**Selecting from crystals of space group I-4m2 by elastic constant C33**

The question is this. Which of 12 crystals of space group I-4m2 has an elastic constant C33 of 65.13 GPa, within 1.00 GPa? The elastic constant C33 is calculated for one candidate at a time, with Stillinger-Weber in LAMMPS 22 Jul 2025.

We begin with known results. Earlier calculations provide the volume per atom of each candidate, as listed below.

```
candidate   volume per atom (Å³)
ZnCd2Te3                   31.99
Cd3SeS2                    25.76
Cd5Te4Se                   32.66
Hg5TeSe2S2                 27.86
Zn5Te4Se                   27.22
ZnCd4Te4Se                 31.49
Cd7Se2S5                   25.63
Cd3Se2S                    26.71
Hg7Se2S5                   25.95
Zn4CdS5                    20.72
Hg5SeS4                    25.70
Hg5Te4Se                   32.54
```

The choice is guided by a trend. For crystals of space group I-4m2, those with a larger volume per atom mostly show a lower elastic constant C33.

The first candidate is Hg5TeSe2S2. Its elastic constant C33 comes out as 74.35 GPa. This is too high. The next candidate should have a larger volume per atom. We take ZnCd4Te4Se, with a volume per atom of 31.49 Å³. It gives 68.69 GPa. The result lies above the target. We therefore turn to a crystal with a larger volume per atom: Hg5Te4Se, at 32.54 Å³. Its value is 58.80 GPa. The last two results define a straight line. It reaches the target at a volume per atom of about 31.87 Å³. Among those left, ZnCd2Te3 is closest, at 31.99 Å³, and gives 65.44 GPa. This is the crystal we were looking for.